# Target band gap for ZnS (P6_3mc): search over biaxial strain in the (10-10) plane

The aim is to find the biaxial strain in the (10-10) plane at which ZnS (P6_3mc) has a band gap of 2.128 eV, to within 0.005 eV. Calculations use PBEsol in VASP. The available runs cover -1.6, -0.8, 0, +0.8 and +1.6 % and no other settings.

The search begins at 0 %, which gives 2.099 eV.

The result falls short of the target. To find the direction, we run at +1.6 % and obtain 1.920 eV.

Reversing direction, the run at −1.6 % returns 2.131 eV.

That meets the target of 2.128 eV within the tolerance. The search ends after three runs.

An interpolation between the runs puts the exact value of 2.128 eV at about −1.450 %.